Setting the minimum direct gap of YInSiGeO7 (P1) by biaxial strain in the (001) plane

Target: a minimum direct gap of 2.83 eV for YInSiGeO7 (P1), to within 0.01 eV, by varying the biaxial strain in the (001) plane. Calculations were done with PBEsol in CP2K 2026.2. Before the calculations, the structures were relaxed using PBE. We can carry out calculations at -1, 0, +1 and +2 %, and at no other settings.

At 0 % the result is 2.98 eV.

The value lies above the target, so a second point at −1 % was calculated to fix the direction. It gives 3.04 eV.

Drawing a straight line through the last two results suggests about +2.5 %. The nearest setting we can use is +2 %, giving 2.83 eV.

This is close enough to 2.83 eV, and the search ends after three runs.